This search concerns Co3NiRu3 (R3m): which strain along [0001] under uniaxial stress brings its mean nearest-neighbour distance to 2.469 Å, within 0.003 Å? Each run is a calculation with PBEsol in VASP 6.6.1. Calculations are possible at -1.5, 0, +1.5 and +3 % and at no other settings.

The initial run at +1.5 % gives a value of 2.510 Å. It is known that stretching a crystal usually moves its atoms apart. With the current value too high, this points to 0 % as the next setting, which gives 2.493 Å. A linear estimate through the two latest runs gives about -2.1 %. The run at the nearest setting, -1.5 %, yields 2.470 Å. The target is 2.469 Å, and this result falls within the tolerance. The search ends after three runs.